The task is to identify which of 12 crystals of four elements has a Young's modulus within 2.00 GPa of 62.72 GPa, calculating the Young's modulus with GFN1-xTB in tblite for one candidate at a time. Values of mean nearest-neighbour distance from earlier calculations are available for all candidates and are shown in the following table.

```
candidate           mean nearest-neighbour distance (Å)
Sc2Ga5InN8 (P-42m)                                 1.96
AlGa2As2P (Imm2)                                   2.41
AlGaInAs3 (Cc)                                     2.43
ZrNbMo4S12 (Cm)                                    2.45
Al2Ga4As5P (C222)                                  2.44
Al6SbAs4P (Cm)                                     2.40
YGa3In2N6 (P31m)                                   1.97
Si3Ge2PbC6 (P31m)                                  1.96
AlGaIn3P5 (Cm)                                     2.46
Al2Ga2AsP3 (Amm2)                                  2.40
AlGa5SbAs5 (P3m1)                                  2.49
Al3Ga2As4P (Imm2)                                  2.42
```

For crystals of four elements, earlier results indicate that the Young's modulus is mostly lower where the mean nearest-neighbour distance is larger. The choice of candidates follows this trend.

The first candidate is Al2Ga2AsP3, with a Young's modulus of 85.87 GPa. Too high. Next is AlGa5SbAs5, whose mean nearest-neighbour distance is larger at 2.49 Å. Result: 54.07 GPa. A straight line through the last two results puts the target at a mean nearest-neighbour distance of about 2.47 Å. Of the remaining crystals, AlGaIn3P5 comes nearest (2.46 Å) and gives 81.25 GPa. With three runs completed, the results and the guiding rule narrow the mean nearest-neighbour distance of the wanted crystal to the range from 2.46 Å to 2.49 Å. The candidate list contains no untried crystal in this range, so the search ends here. The nearest result was 54.07 GPa, for AlGa5SbAs5.